**Searching among crystals of space group P-43m for a target maximum zone-centre phonon frequency without LO shift**

The question is which of 12 crystals of space group P-43m reaches a maximum zone-centre phonon frequency without LO shift of 344 cm⁻¹, to within 20 cm⁻¹. Each candidate is calculated in turn using SevenNet-l3i5 in SevenNet 0.13.0. The volume per atom of each candidate is known from earlier calculations and is listed in the table below.

```
candidate  volume per atom (Å³)
Zn3CdO4                   13.46
Ge7C                      21.00
Al3InP4                   22.15
Cu4HN                     10.83
Sc3GaN4                   13.96
SiGe7                     23.28
Zr3HfS8                   20.99
Al4P3N                    17.71
Cu3Ag2Se4                 22.14
Na3AsS4                   41.84
Si3C5                      9.37
AlIn3Bi4                  38.88
```

For crystals of space group P-43m, earlier results show that a larger volume per atom mostly goes with a lower maximum zone-centre phonon frequency without LO shift, and the choice of candidates followed this trend.

Starting with Si3C5, the calculated maximum zone-centre phonon frequency without LO shift is 853 cm⁻¹. The value lies above the target. The next candidate, SiGe7, has a larger volume per atom of 23.28 Å³ and gives 331 cm⁻¹. This crystal meets the target within the tolerance, which ended the search after two runs.